We sought, among 8 crystals of space group P-3m1, a crystal with a band gap of 2.231 eV to within 0.090 eV. Candidates were calculated one after another with LDA using GPAW 26.7.0. The structures entering these calculations had been optimized with PBE.

For all candidates, the mean atomic mass is known in advance, as listed below.

| candidate | mean atomic mass (u) |
|---|---|
| AuPdSn2 | 135.2 |
| Al3Cu2 | 41.6 |
| NiCu3Pt2 | 106.6 |
| RbAu3O2 | 118.1 |
| LaAl2BiO6 | 49.8 |
| HfSiO4 | 45.1 |
| LaSc2BiO6 | 53.4 |
| HfTiN2 | 63.6 |

Earlier results establish a tendency within crystals of space group P-3m1: those with a higher mean atomic mass mostly have a smaller band gap. The candidates were chosen with this in mind.

For HfSiO4, the first candidate, the calculation yields 3.810 eV. The value lies above the target. The next candidate, HfTiN2, has a higher mean atomic mass of 63.6 u and gives 0.000 eV. Linear estimation from the two most recent results points to a mean atomic mass of about 52.8 u. Among the remaining crystals, LaSc2BiO6, with 53.4 u, is closest and gave 1.388 eV. A straight line through the two most recent results meets the target at a mean atomic mass near 47.2 u. The nearest remaining candidate, LaAl2BiO6 with 49.8 u, gives 2.118 eV. With the target set at 2.231 eV, the search did not yield a matching crystal. The rule applied throughout, together with the results obtained, constrains the mean atomic mass of the wanted crystal to lie between 45.1 u and 49.8 u. None of the candidates not yet examined falls in this window, and the best approximation remains LaAl2BiO6, with 2.118 eV.